# Searching crystals of three elements for a target bulk modulus

We search among 13 crystals of three elements for one with a bulk modulus of 62.96 GPa within 7.00 GPa, computing one candidate at a time with PET-OMat-S in UPET 0.3.1.

The table below lists the volume per atom of each candidate from earlier calculations.

| candidate | volume per atom (Å³) |
|---|---|
| TiWC (Pna2_1) | 12.641 |
| NbMoAs4 (P2/m) | 17.865 |
| InAg2Au (P3m1) | 19.617 |
| Hf2SiN4 (Imma) | 11.736 |
| GaIn5N6 (P31m) | 15.283 |
| HfPtGe (half-Heusler) | 19.608 |
| FeAgPd6 (P4/mmm) | 15.266 |
| VHI (P6_3/mmc) | 23.387 |
| Hf3As2S3 (P-62m) | 20.744 |
| Cu3Ag3N2 (P-4m2) | 16.998 |
| Cu3TeSe (Pm) | 18.422 |
| Cu2RhIr (P3m1) | 13.325 |
| CsZrCl3 (P6_3/mmc) | 30.866 |

Among crystals of three elements, a larger volume per atom has mostly gone together with a lower bulk modulus in earlier results, and the search makes use of this.

1. The first candidate is FeAgPd6, and its bulk modulus comes out as 144.54 GPa.
2. The result lies above the target. We move to a larger volume per atom and choose InAg2Au (19.617 Å³), which yields 67.86 GPa.

The result lies within the tolerance. We take this crystal as the answer and end the search.